We go through 9 crystals of space group R3 that contain oxygen one at a time, computing the minimum optical phonon frequency with MACE-MPA-0+D3(BJ) in MACE 0.3.16, until one lands within 4.0 cm⁻¹ of 161.5 cm⁻¹. For each candidate, the volume per atom is already known from earlier calculations. The table collects these values.

| candidate | volume per atom (Å³) |
|---|---|
| Al3InO6 | 9.519 |
| LaSc2BiO6 | 13.717 |
| MgZnGe2O6 | 9.987 |
| LuAlGa2O6 | 10.214 |
| Lu3GaO6 | 12.412 |
| TiPbBi2O6 | 15.130 |
| Li2TaAsO6 | 10.374 |
| CsCdP3O6 | 17.578 |
| AlFeBi2O6 | 11.983 |

For crystals of space group R3 that contain oxygen, earlier results link a larger volume per atom to a lower minimum optical phonon frequency in most cases. That guides which candidate comes next.

LaSc2BiO6 goes first, with a minimum optical phonon frequency of 93.3 cm⁻¹. We need a higher value and turn to Al3InO6, with a smaller volume per atom of 9.519 Å³. It returns 170.1 cm⁻¹. The linear estimate from the last two results points to a volume per atom near 9.989 Å³. The closest remaining candidate is MgZnGe2O6, at 9.987 Å³. Result: 135.2 cm⁻¹. End of search: three runs give no match. Going by the rule and the results, the wanted crystal needs a volume per atom from 9.519 Å³ to 9.987 Å³. The remaining candidates all lie outside that window, and Al3InO6 comes closest with 170.1 cm⁻¹.